The aim is to find, among 8 crystals that contain indium, one with a minimum direct gap of 1.8 eV, within 0.1 eV. Candidates are calculated one by one with PW91 in FLEUR MaX-R8.1. All calculations start from structures previously relaxed with PBE. Each candidate's mean atomic mass is available in advance, as listed here.

| candidate | structure | mean atomic mass (u) |
|---|---|---|
| AlInO3 | Imma | 37.96 |
| In2MoO6 | P4_2/mnm | 46.84 |
| AlIn3Cd2O8 | R-3m | 51.73 |
| InAlN2 | I-42d | 42.45 |
| InAlN2 | P3m1 | 42.45 |
| AlGaIn2O6 | R3 | 42.23 |
| Sc2InN3 | C2/m | 41.13 |
| ScInO3 | P6_3/mmc | 41.55 |

The choice follows a trend seen in earlier results for crystals that contain indium: where the mean atomic mass is higher, the minimum direct gap is mostly smaller.

Run 1 is AlIn3Cd2O8. Its minimum direct gap is 1.1 eV. The value is below the target, so In2MoO6 comes next. Its mean atomic mass, 46.84 u, is lower, and its result is 0.9 eV. In2MoO6 does not follow the rule of thumb: its result moved away from the target. Other factors besides mean atomic mass play a part. To bring the value up, AlInO3 is taken next, with a lower mean atomic mass of 37.96 u. It gives 1.8 eV. This crystal meets the criterion, so no further candidates are checked.